# Exercise: screening crystals of space group R3 by band gap

Problem: among 12 crystals of space group R3, find one with a band gap within 0.100 eV of 2.850 eV. Method: PBE, in VASP, calculating one candidate after another. The structures were not relaxed with the same method: that step was done earlier with PBEsol. For each candidate, the mean atomic mass is known in advance. It is listed here.

```
candidate,mean atomic mass (u)
Ru4SiGe3,81.3
Cr2GaCuSe6,71.1
InNi2AsO6,40.3
InNi2PO6,35.9
FeIr3Sn4,138.4
InNi2SbO6,45.0
AlGaIn2S6,51.9
LaSc2RuO6,42.6
Li7SbO6,19.0
AlGaIn2Se6,80.0
Al3Ga3WO12,35.0
AlInO3,38.0
```

For crystals of space group R3, earlier results suggest that the band gap tends to be smaller when the mean atomic mass is higher. We let this guide the search.

1. For the first candidate, FeIr3Sn4, we obtain a band gap of 0.000 eV.
2. We are below the target, so we move to AlGaIn2Se6, with a lower mean atomic mass of 80.0 u. Its result is 0.000 eV.
3. Too low. We therefore choose Li7SbO6, whose mean atomic mass is lower (19.0 u), and find 3.809 eV.
4. Drawing a straight line through the last two points, we expect the target near a mean atomic mass of 34.4 u. The closest remaining candidate is Al3Ga3WO12, at 35.0 u, which yields 3.092 eV.
5. From a straight line through the last two results we estimate a mean atomic mass of 40.4 u. The nearest candidate left is InNi2AsO6, with 40.3 u, giving 0.368 eV.
6. The value falls short, which points to a crystal with a lower mean atomic mass. For InNi2PO6 (mean atomic mass 35.9 u) the calculation yields 1.102 eV.

After six runs, the search ends without finding the crystal. The rule we followed and the values already computed point to a mean atomic mass somewhere between 35.0 u and 35.9 u. None of the remaining candidates lies in that window. Of all the results, that of Al3Ga3WO12 came closest, at 3.092 eV.